To find the pressure at which SiO2 (Fd-3m) has a volume per atom of 17.60 Å³ (within 0.03 Å³), I ran a series of Tersoff calculations with LAMMPS 22 Jul 2025. Keep in mind that the available settings are limited to 0, 1.5, 3 and 4.5 GPa.

At 0 GPa, the first result is 18.23 Å³. The value so far is too high, and since pressure lowers the volume per atom, the next setting to try is 1.5 GPa, which gives 18.01 Å³.

A straight line through the last two runs reaches the target at about 4.3 GPa. The nearest available setting is 4.5 GPa, which gives 17.59 Å³. That is within the tolerance of the target, so the search stops here.

To keep track of everything, I have put all the runs in one table, in the order they were done.

\begin{tabular}{lr}
\hline
pressure (GPa) & volume per atom (Å³) \\
\hline
0 & 18.23 \\
1.5 & 18.01 \\
4.5 & 17.59 \\
\hline
\end{tabular}